## Search for the biaxial strain in the (001) plane that gives SiO2 (rutile) the wanted band gap

Calculations with PBEsol (unnamed code) were used to establish which biaxial strain in the (001) plane brings the band gap of SiO2 (rutile) to 5.056 eV, with a tolerance of 0.030 eV. At -2, -1, 0, +1 and +2 %, and at no other setting, runs could be performed.

The search begins at 0 %, where the result is 5.354 eV. With the result too high and no direction yet known, a second calculation at +2 % gives 5.051 eV. This lies within the tolerance, so the search ends here.